The task is to find the biaxial strain in the (001) plane that brings the minimum direct gap of NbVO5 (Cm) to 2.245 eV, within 0.010 eV. Each run is a calculation with rSCAN in VASP 6.6.1. The structures used here come from an earlier relaxation with PBEsol. The choice of setting is limited. A run can be made at -1.6, -0.8, 0, +0.8 and +1.6 % only.

At 0 %, the starting point, the value is 2.169 eV. This is too low. One run does not show which way to go. A second run is therefore made at −1.6 %. It gives 2.284 eV. The last two runs define a straight line. It meets the target at roughly −1.06 %. The closest setting available is −0.8 %, with a result of 2.252 eV. This is within the tolerance. No further run is needed.

The following table summarises the runs. The order is that in which they were carried out.

```
strain (%),minimum direct gap (eV)
0,2.169
-1.6,2.284
-0.8,2.252
```